## Search over the pressure for a target mean nearest-neighbour distance of NbWO5 (I4mm)

For NbWO5 (I4mm), the pressure was varied to bring the mean nearest-neighbour distance to 1.8837 Å, within 0.0020 Å. Each run was a PET-OMat-S calculation in UPET. Because runs were possible at 0, 2, 4, 6 and 8 GPa only, the search was restricted to this set of settings.

At 0 GPa, the first calculation gave 1.9192 Å. At this point the value was too high. From physics, pressure usually brings the atoms closer together. Following this, 4 GPa was run next and gave 1.9002 Å. A linear estimate based on the last two runs gave about 7.5 GPa. The run at the nearest available setting, 8 GPa, gave 1.8830 Å. Since this lay within the tolerance, no further runs were needed, and three runs had been made in total.